Goal: a formation energy of -0.50 eV/atom, within 0.09 eV/atom. Candidates: 11 crystals of space group C2/m. Method: r2SCAN in VASP 6.6.1, one candidate per run. We already have the mean nearest-neighbour distance of each candidate from earlier calculations. They are listed below.

| candidate | mean nearest-neighbour distance (Å) |
|---|---|
| Al4CuRh | 2.61 |
| CaAsP2 | 2.42 |
| GeSn | 2.72 |
| ZnCd5Te6 | 2.83 |
| LuCN | 1.69 |
| Ag4TeSe2S3 | 2.66 |
| LiPSe2 | 2.39 |
| Mg3SnPb2Se6 | 2.84 |
| Ba2BiSbO6 | 2.18 |
| Ca2PtRhO6 | 2.07 |
| La5YTa2O14 | 2.15 |

We choose by mean nearest-neighbour distance. For crystals of space group C2/m, a larger mean nearest-neighbour distance has mostly gone with a higher formation energy. The calculation for Ba2BiSbO6 comes first. It gives a formation energy of -2.29 eV/atom. That is too low. So a crystal with a larger mean nearest-neighbour distance is next: GeSn, with 2.72 Å. It gives 0.25 eV/atom. From the last two results, a straight line points to a mean nearest-neighbour distance near 2.56 Å. Al4CuRh is nearest among the rest, at 2.61 Å. It gives -0.45 eV/atom. The result for Al4CuRh is -0.45 eV/atom. This meets the target of -0.50 eV/atom. The search took three runs.